Which of 14 crystals of space group Pmm2 has a Young's modulus of 55 GPa, within 10 GPa? We calculate the Young's modulus for one candidate at a time. Each run uses SevenNet-0 in SevenNet. Previous calculations provide the mean nearest-neighbour distance for all candidates. They are listed in the following table.

| candidate | mean nearest-neighbour distance (Å) |
|---|---|
| TaNbP2 | 2.544 |
| HfTiMo2N4 | 2.174 |
| GaB3As4 | 2.139 |
| TaW2MoC4 | 2.207 |
| In2AsP | 2.601 |
| Fe2CoNi2Pt3 | 2.554 |
| Fe2Co2Ni3Pt | 2.495 |
| MnFeCo2Pt4 | 2.586 |
| ZnHg2PbTe4 | 2.816 |
| ZrHf3Se8 | 2.726 |
| Ti2TaNbN4 | 2.155 |
| NaLiTa2O6 | 2.014 |
| HfTiW2Si4 | 2.593 |
| Fe2CoPt3Rh2 | 2.647 |

Earlier data on crystals of space group Pmm2 help here. In these, the Young's modulus is mostly lower where the mean nearest-neighbour distance is larger. This tells us which candidate to try.

We begin with Fe2Co2Ni3Pt, which gives 135 GPa. The result is above the target. The next candidate should have a larger mean nearest-neighbour distance. We take ZrHf3Se8, whose mean nearest-neighbour distance is 2.726 Å. It gives 49 GPa. This crystal meets the tolerance. The search ends after two runs.